Ga4Br7 (R-3m): finding the biaxial strain in the (0001) plane that gives a target effective hole mass

At which biaxial strain in the (0001) plane does the effective hole mass of Ga4Br7 (R-3m) come to 1.95 mₑ, within 0.01 mₑ? This is determined here by calculations with PBEsol, carried out in GPAW. Only the settings -0.75, 0, +0.75 and +1.5 % were available for the runs.

A first calculation at 0 % returns 2.01 mₑ.

The first value lies above the target, but with only one point the direction is unclear. A second run at +1.5 % gives 2.13 mₑ.

A linear estimate from the last two results places the target near -0.75 %, so the next run is at -0.75 %, the closest available setting. It yields 1.96 mₑ.

This is within the tolerance of the target, so the search ends here.